# Determination of the thickness of a film with (10-10) faces that sets the surface energy of PdTe (NiAs type)

Target: a surface energy of 0.63 J/m² for PdTe (NiAs type), within 0.01 J/m². Variable: thickness of a film with (10-10) faces. Method: rev-vdW-DF2 in CP2K. Only the settings 3.6, 7.2, 10.8 and 14.4 Å are accessible to the calculations.

At 3.6 Å, the first calculation yields 0.57 J/m². The first run used the outermost setting and gave a value that is too low. Only settings on one side remain, so the next run uses 10.8 Å. It gives 0.66 J/m². The results at 3.6 Å and 10.8 Å bracket the target. The next run, at 7.2 Å, gives 0.63 J/m². With this result inside the tolerance of the target, the search is complete.